We want to find the pressure at which MnBi (NiAs type) has a maximum atomic spin moment of 3.120 μB, give or take 0.010 μB. To get there, we run PBEsol in GPAW. Keep in mind that the choices are 0, 1.5, 3, 4.5 and 6 GPa. We can't do a run at any other setting.

The first run, at 0 GPa, gives 3.287 μB.

Too high on the first try, and that was at the end of the range, so there is nothing further in that direction. We go to 3 GPa, which comes out at 3.165 μB.

A straight line through the last two runs hits the target at about 4.1 GPa. The nearest setting we can use is 4.5 GPa, which gives 3.122 μB.

This result meets the target within the tolerance, and with three runs made, we're finished.